The task is to find a strain along [111] under uniaxial stress for ZnS (zinc blende). At that strain along [111] under uniaxial stress, the volume per atom should be 19.326 Å³, within 0.020 Å³. Calculations with revPBE+D3(BJ) in CP2K 2026.2 answer this. The settings at which a calculation may be performed are restricted to -1, 0, +1 and +2 %.

The first result is 19.116 Å³. It comes from the run at 0 %.

So far the result was too low. It is known that stretching a crystal usually gives it more volume. That pointed to +2 % as the next setting. The run gave 19.320 Å³.

The target is met within the tolerance. That ends the search after two runs.